The target is a minimum direct gap of 3.0 eV, with a tolerance of 0.1 eV. There are 11 crystals that contain lutetium to choose from. We calculate them one at a time, with r2SCAN in VASP 6.6.1. Before these calculations, the structures were relaxed. The method used for that step was PBE. Before starting, look at the mean atomic mass. The table gives it for all candidates.

```json
[
  {"candidate": "Lu4HfSe4O4 (C2/m)", "mean atomic mass (u)": 96.8},
  {"candidate": "LuBiO3 (P3m1)", "mean atomic mass (u)": 86.4},
  {"candidate": "K2LaLuS4 (C2/m)", "mean atomic mass (u)": 65.0},
  {"candidate": "Lu2TaNbO8 (C2)", "mean atomic mass (u)": 62.6},
  {"candidate": "BaCaLuAsO6 (F-43m)", "mean atomic mass (u)": 52.3},
  {"candidate": "LuYO3 (cubic perovskite)", "mean atomic mass (u)": 62.4},
  {"candidate": "Lu2Si2O7 (C2/m)", "mean atomic mass (u)": 47.1},
  {"candidate": "Lu2GaInO6 (P-6m2)", "mean atomic mass (u)": 63.0},
  {"candidate": "LuTaO4 (P2/c)", "mean atomic mass (u)": 70.0},
  {"candidate": "LuAlGa2O6 (Cm)", "mean atomic mass (u)": 43.7},
  {"candidate": "LuTlSeS (R3m)", "mean atomic mass (u)": 122.6}
]
```

Here is a useful pattern from earlier results. Among crystals that contain lutetium, the minimum direct gap is mostly smaller when the mean atomic mass is higher. This guides the search. We start with LuAlGa2O6. The calculation gives 3.4 eV. The result is above what we want. We turn to BaCaLuAsO6, which has a higher mean atomic mass of 52.3 u. Its calculation gives 3.7 eV. With BaCaLuAsO6, we got further from the target. The rule of thumb did not work here. Other things besides the mean atomic mass matter. The search goes on. Since the result exceeds the target, I choose K2LaLuS4, with a higher mean atomic mass of 65.0 u. It yields 2.9 eV. This crystal fits. The search is over.